### Among crystals of space group R3m that contain selenium: finding a crystal with a given density of states near the Fermi level

The task was to find a crystal with a density of states near the Fermi level of 0.446 states/eV per atom, within 0.020 states/eV per atom, among 11 crystals of space group R3m that contain selenium. Calculations used PBEsol in SIESTA, one crystal after another.

The table shows the mean nearest-neighbour distance of the candidates, as found in earlier calculations.

```
candidate    mean nearest-neighbour distance (Å)
GaAgSeO                                   2.3668
PtGe4Te2Se3                               2.7937
Cd2Cu3Se2S3                               2.3590
CoPdSeO                                   2.0594
Cu3AsSe3S                                 2.3156
Cu4TeSeS2                                 2.2891
InSbSe3                                   2.8109
AuSbSe2                                   2.7477
BiSbSe3                                   2.8924
ZnPtSeO                                   2.0652
Cd4SnTeSe4                                2.8560
```

We relied on a trend seen in crystals of space group R3m that contain selenium. Where the mean nearest-neighbour distance was larger, the density of states near the Fermi level was mostly lower. The next candidate was picked on that basis.

1. AuSbSe2 was calculated first. The density of states near the Fermi level was 0.580 states/eV per atom.
2. This was too high. We picked BiSbSe3, with a larger mean nearest-neighbour distance of 2.8924 Å. The result was 0.192 states/eV per atom.
3. Fitting a straight line to the last two results gave a mean nearest-neighbour distance of about 2.7977 Å. The next run was on PtGe4Te2Se3, with 2.7937 Å. The value was 0.583 states/eV per atom.
4. From the last two results, a straight line pointed to a mean nearest-neighbour distance near 2.8283 Å. We took InSbSe3, whose mean nearest-neighbour distance was 2.8109 Å. It gave 0.445 states/eV per atom.

That result lay within the tolerance. This was the crystal looked for, found after four runs.